The task is to find the pressure at which AlBN2 (P-6m2) has an electronic permittivity of 4.74, within 0.04. The calculations are carried out with PBE+D3(BJ) in Quantum ESPRESSO. The runs are restricted to 0, 1, 2 and 4 GPa, and no other settings can be used.

Starting at 0 GPa, we obtain 4.43.

At the extreme setting the value is too low. With no setting further out to try, the search has to continue on the opposite side, and 1 GPa is the next candidate. Its result is 4.66.

Not far enough yet, so the next run goes further, to 2 GPa. The result is 4.85.

The target of 4.74 lies between the results for 1 GPa and 2 GPa, which are neighbouring settings, but neither result falls within the tolerance. The closer of the two is 1 GPa, with 4.66. A straight line between the two results would reach the target at about 1.4 GPa.